### Which of the crystals that contain zirconium has the wanted volume per atom

Find which of 12 crystals that contain zirconium has a volume per atom within 0.100 Å³ of 11.958 Å³. Each candidate is calculated in turn, using rigid-ion Morse in LAMMPS. Known values of mean atomic mass for the candidates:

| candidate | structure | mean atomic mass (u) |
|---|---|---|
| MgZrTiO5 | Cmc2_1 | 30.4 |
| Mg4ZrSnO8 | F-43m | 31.1 |
| ZrSiGeSnO8 | I-4m2 | 36.6 |
| BaZrAl2O6 | P2_1/m | 37.9 |
| ZrSiO4 | P4/mmm | 30.6 |
| Sr2ZrSnO6 | P4/m | 48.1 |
| SrCaZr2O6 | Fm-3m | 40.6 |
| Zr2TiO6 | I4/mmm | 36.3 |
| Zr2SiGeO8 | Pmmm | 34.3 |
| Mg4ZrGeO8 | C2/m | 27.8 |
| CaZr2ZnO6 | P4/mmm | 38.4 |
| Ba3Zr2TiO9 | P4/mmm | 52.4 |

Earlier results for crystals that contain zirconium show that those with a higher mean atomic mass mostly have a larger volume per atom. This guides the choice. We begin with BaZrAl2O6, which gives 13.323 Å³. Too high. We therefore take Mg4ZrSnO8, whose mean atomic mass is lower (31.1 u), and obtain 11.938 Å³. This is the crystal we were looking for, so the search ends here.